# Which of the films with (110) faces that contain nitrogen has the ionisation energy we want

Which of these 8 films with (110) faces that contain nitrogen has an ionisation energy of 7.1 eV, within 0.1 eV? We'll check them one by one, using LDA in CP2K 2026.2. We didn't relax the structures in this step. They'd been relaxed with PBE before.

We already know the band gap of each candidate from earlier calculations. Here they are.

```
candidate       crystal structure                   film  band gap (eV)
InN(110)              zinc blende                  3.6 Å          1.132
ScAl2GaN4(110)               P4mm                 10.7 Å          0.909
Sc2AlN3(110)               I4/mmm                  4.4 Å          0.992
BN(110)               zinc blende                 12.8 Å          2.415
YN(110)                 rock salt                  3.5 Å          0.898
ScN(110)                rock salt                  6.4 Å          0.883
Y2Sc2InN5(110)             I4/mmm                  4.7 Å          0.322
In2PN(110)                      –  8 Å, N at the surface          0.183
```

Earlier results on films with (110) faces that contain nitrogen tell us something. Band gaps and ionisation energies mostly rise together there. A larger band gap points to a higher ionisation energy. That guides the search.

For InN(110), the ionisation energy is 5.9 eV. That's our starting point. The value is too low, so we move to a larger band gap. We take BN(110) (2.415 eV) and get 7.1 eV. So this is the crystal we were looking for.